Dependence of the minimum direct gap of ScNbO4 (Cmmm) on the strain along [100] under uniaxial stress

This section determines the strain along [100] under uniaxial stress that brings the minimum direct gap of ScNbO4 (Cmmm) to 2.230 eV, to within 0.007 eV, using HLE16 as implemented in VASP 6.6.1. The atomic positions and cell shapes were optimized in advance with another method, PBEsol. Calculations are available only at the settings -1.6, -0.8, 0, +0.8 and +1.6 %.

Starting at 0 %, the calculation produces 2.268 eV. The value is above the target, and one result alone does not indicate the direction to go. A second run at -1.6 % gives 2.337 eV.

From the last two runs, a linear estimate puts the target at roughly +0.88 %. At +0.8 %, the nearest setting available, the result is 2.234 eV. That result is within the tolerance, and the search is complete after three runs.